The goal is to find the biaxial strain in the (10-10) plane at which the volume per atom for Li6AsP (P-6m2) comes to 15.914 Å³, within 0.060 Å³. I ran AM05 calculations in SIESTA 5.4.2 at several settings. We can only run at 0, +1.5, +3 and +4.5 %, which means the closest match among those is the best we can report.

First run: 0 %, giving 15.501 Å³.

The value so far is too low. Since stretching a crystal usually gives it more volume, the next setting to try is +3 %, which gave 16.330 Å³.

From the last two runs, a linear estimate gives about +1.5 %. The next run is at +1.5 %, the closest setting available, and it gives 15.909 Å³.

Good enough, as it's inside the tolerance, and the search ends there.